We have 12 crystals that contain zinc. We want one with a formation energy of -1.5343 eV/atom, give or take 0.0900 eV/atom. Each candidate is calculated in turn, using PBEsol in the unnamed plane-wave code.

Each candidate's volume per atom is known from earlier calculations. The table lists them.

```
candidate     structure  volume per atom (Å³)
Mg3ZnO4           Pm-3m                   9.5
ZnSnO3             C2/m                  12.2
ZnTe5              Pmna                  27.6
Ba2ZnAsN         P2_1/m                  25.2
Zn3HgSeS3           R3m                  21.4
ZrZnO3              R-3                  11.5
ZnCu2SnSe2S2       Fmm2                  21.0
Zn2Ni6C           Fm-3m                  10.4
ZnAg3Pt4         I4/mmm                  15.3
ZnCdTe2            P3m1                  31.0
Zn2Pb2TeSe2S       P3m1                  29.4
ZnSi2GeO7            C2                  10.3
```

For crystals that contain zinc, past results show a trend. When the volume per atom is larger, the formation energy is mostly higher as well. We let this guide the search.

1. Candidate one is ZnCu2SnSe2S2, with a result of -0.4222 eV/atom.
2. Since the value exceeds the target, the next candidate should have a smaller volume per atom. This is ZrZnO3, at 11.5 Å³, which yields -2.5722 eV/atom.
3. From a straight line through the last two results, we expect the target near a volume per atom of 16.1 Å³. Among those left, ZnAg3Pt4 is nearest, with 15.3 Å³. There we get -0.0695 eV/atom.
4. A linear estimate from the last two results points to a volume per atom near 13.1 Å³. The closest remaining candidate is ZnSnO3, with 12.2 Å³. Its result is -1.5916 eV/atom.

That is our crystal. In total we made four runs.